At which biaxial strain in the (0001) plane does the maximum zone-centre phonon frequency without LO shift of Ge (P6_3/mmc) come to 329.8 cm⁻¹, within 0.6 cm⁻¹? I answered this with calculations using Tersoff in LAMMPS 22 Jul 2025. Only -0.75, 0, +0.75 and +1.5 % can be used as settings.

At +1.5 %, the first calculation yields 325.1 cm⁻¹. The value from the first run, taken at an end of the range, was too low. The settings left to try all lie on the same side of it. Of these, +0.75 % is next, with a result of 327.6 cm⁻¹.

Drawing a straight line through the two most recent results puts the target at roughly +0.09 %. The nearest setting I can use is 0 %. It gives 329.9 cm⁻¹. That is close enough to the target of 329.8 cm⁻¹, and no further runs were needed.